The question is which of 14 point defects in crystals that contain silicon has a substitution energy of 0.550 eV, within 0.060 eV. We calculate the substitution energy for one candidate at a time, with PET-MAD-S 1.6 in UPET 0.3.1.

We begin from values obtained in earlier calculations. The change in volume per atom of each candidate is shown below.

\begin{tabular}{lrrr}
\hline
candidate & crystal structure & defect & change in volume (\%) \\
\hline
Ba3SrSi8 & C2/m & Ge-doped, cell of 36 atoms & 0.5 \\
ZrCuSiAs & P4/nmm & Nb-doped, cell of 32 atoms & -1.1 \\
TiNiSi2 & Pmmm & In-doped, cell of 32 atoms & 2.6 \\
Si2GeC & P3m1 & N-doped, cell of 36 atoms & 0.5 \\
SiGe2C & P-4m2 & In-doped, cell of 32 atoms & 1.3 \\
NbSiC2 & R3m & In-doped, cell of 28 atoms & 3.5 \\
SiGe9 & R3m & Sb-doped, cell of 40 atoms & 1.6 \\
NiSi2 & fluorite & Ge-doped, cell of 24 atoms & 1.0 \\
SiSnC2 & P3m1 & Sb-doped, cell of 32 atoms & -0.4 \\
Si3GeSn & R3m & In-doped, cell of 30 atoms & 0.0 \\
SrSi2 & P4\_132 & Ge-doped, cell of 24 atoms & 0.6 \\
WMoSi3Ge & P4mm & Ga-doped, cell of 24 atoms & 0.7 \\
Si5Ge3C2 & Cm & Sb-doped, cell of 30 atoms & 1.7 \\
Si5Ge3 & R3m & Al-doped, cell of 32 atoms & 0.6 \\
\hline
\end{tabular}

Among point defects in crystals that contain silicon, a larger change in volume per atom mostly goes with a higher substitution energy, as earlier results show. We use this to choose which candidate to calculate.

We begin with Al-doped Si5Ge3. Result: 0.458 eV. We are below the target and go to a larger change in volume per atom: the calculation for Ga-doped WMoSi3Ge, with a change in volume per atom of 0.7 %, yields 0.308 eV. The result for Ga-doped WMoSi3Ge moved away from the target, against the rule of thumb. So the change in volume per atom is not all that counts. We continue the search. We are below the target and go to a larger change in volume per atom: the calculation for In-doped SiGe2C, with a change in volume per atom of 1.3 %, yields 1.248 eV. The last two results, on a straight line, point to a change in volume per atom of roughly 0.9 %. Among those left, Ge-doped NiSi2 is closest (1.0 %). Result: 0.534 eV. Hence this crystal is the one we set out to find, and the search ends.